Finding the strain along [110] under uniaxial stress at which LaAlO3 (cubic perovskite) reaches a chosen band gap

The aim here is to find the strain along [110] under uniaxial stress at which the band gap of LaAlO3 (cubic perovskite) reaches 3.66 eV, within 0.02 eV. This is done with calculations using r2SCAN in VASP 6.6.1. It should be kept in mind that runs are possible only at 0, +1, +2 and +3 %.

The first run, at +1 %, gives 3.90 eV. So far the value is too high, and one run cannot tell which way to go. The second run, at +3 %, gives 3.67 eV. Since this lies within the tolerance, no further runs are needed.